Setting the volume per atom of Cu2HgSiSe4 (I-4) through the pressure

At what pressure does the volume per atom of Cu2HgSiSe4 (I-4) reach 21.01 Å³, to within 0.05 Å³? This is answered with a series of PBEsol calculations in Quantum ESPRESSO. Runs are possible at 0, 1, 2 and 4 GPa and at no other setting.

The first run, at 0 GPa, gives 22.10 Å³.

Because pressure lowers the volume per atom and the current value is too high, the workflow selects 1 GPa as the next setting. It returns 21.80 Å³.

The last two runs, joined by a straight line, point to about 3.6 GPa. Running at the nearest available setting, 4 GPa, gives 21.03 Å³.

As this falls within the tolerance, the search is complete after three runs.